## Screening crystals of space group P3m1 that contain tellurium for a given minimum direct gap

We search 9 crystals of space group P3m1 that contain tellurium for a minimum direct gap of 0.82 eV, within 0.03 eV, calculating one candidate at a time with PBEsol in CP2K.

Each candidate's mean atomic mass is already available, as listed here.

<table>
<tr><th>candidate</th><th>mean atomic mass (u)</th></tr>
<tr><td>ZnPb4TeSe4</td><td>133.8</td></tr>
<tr><td>Zn4TeSeS2</td><td>66.5</td></tr>
<tr><td>MgCd5Te6</td><td>112.7</td></tr>
<tr><td>Pb4TeSeS2</td><td>137.4</td></tr>
<tr><td>Zn3Te2S</td><td>80.6</td></tr>
<tr><td>Ge2TeSe</td><td>88.0</td></tr>
<tr><td>CdPbTe2</td><td>143.7</td></tr>
<tr><td>ZnCdTe2</td><td>108.2</td></tr>
<tr><td>Sr3GeTe</td><td>92.6</td></tr>
</table>

Previous work on crystals of space group P3m1 that contain tellurium shows that their mean atomic masses and minimum direct gaps mostly increase together, which guides the selection.

For Sr3GeTe, calculated first, the result is 0.36 eV.

Too low. The next candidate should have a higher mean atomic mass, so we take ZnPb4TeSe4 (133.8 u). Its result is 0.90 eV.

The result is above the target. We turn to MgCd5Te6, whose mean atomic mass is lower at 112.7 u, and obtain 0.81 eV.

With a value this close to the target of 0.82 eV, this crystal is the answer, found after three runs.